The target is a density of states near the Fermi level of 0.72 states/eV per atom for Fe4AsPCl2 (P4mm), with a tolerance of 0.01 states/eV per atom. We vary the biaxial strain in the (001) plane and calculate each setting with PBE+D3(BJ) in VASP. Only the settings 0, +1, +2 and +3 % can be computed, and the search is restricted to these values.

At 0 %, the first calculation gives 0.61 states/eV per atom.

Since the first run, at the very edge of the range, fell short of the target, the search could only move one way. The run at +2 % followed and returned 0.68 states/eV per atom.

From the last two runs, a linear estimate gives about +3.1 %. At +3 %, the nearest available setting, the result is 0.72 states/eV per atom.

The result lies within the tolerance, which completes the search after three runs.

All runs from this section are summarised below, listed in the order in which they were done.

| strain (%) | DOS within 0.4 eV of the Fermi level (states/eV per atom) |
|---|---|
| 0 | 0.61 |
| 2 | 0.68 |
| 3 | 0.72 |